The problem is to find the biaxial strain in the (0001) plane at which the volume per atom of AlF3 (R-3c) reaches 11.119 Å³, within 0.040 Å³. Calculations with PBEsol in VASP are used to answer it. The search is restricted to the settings at which runs can be performed, namely 0, +1, +2 and +3 %.

The calculation at 0 %, our starting point, gives 11.049 Å³.

We know from physics that stretching a crystal usually gives it more volume. With the present value too low, the appropriate next setting is +1 %, and the calculation there gives 11.235 Å³.

The search ends without a suitable setting. The results for 0 % and +1 %, which are adjacent settings, lie on either side of 11.119 Å³, yet neither is within the tolerance. Of the two, 0 % comes closest, giving 11.049 Å³. Interpolating linearly between them, one would reach the target at about +0.4 %.